Goal: a volume per atom of 26.817 Å³ for InAs (zinc blende), within 0.300 Å³, by adjusting the share of In replaced by Al. Calculations: r2SCAN, VASP. The only settings available for runs are 0, 25, 50, 75 and 100 %.

The first run, at 100 %, gives 22.866 Å³. Since the starting setting was already an extreme one and the result was too low, I could only move in one direction. The next run, with 50 %, gives 25.475 Å³.

From a linear estimate over the last two runs, the target should be near 24 %. The nearest setting I can use is 25 %: 26.928 Å³. That is close enough to 26.817 Å³, so I ended the search here.